To find the biaxial strain in the (001) plane at which NdRh3C (Pm-3m) had a density of 10.241 g/cm³, within 0.010 g/cm³, a series of revPBE calculations was run in Quantum ESPRESSO. The calculations were restricted to the settings -1.5, -0.75, 0, +0.75 and +1.5 %, and no other values were accessible.

The first run, at −0.75 %, gave 10.176 g/cm³.

Because stretching a crystal usually lowers its density, and the value obtained so far was too low, the appropriate next setting was −1.5 %. It gave 10.245 g/cm³. This was within the tolerance, and the search ended there.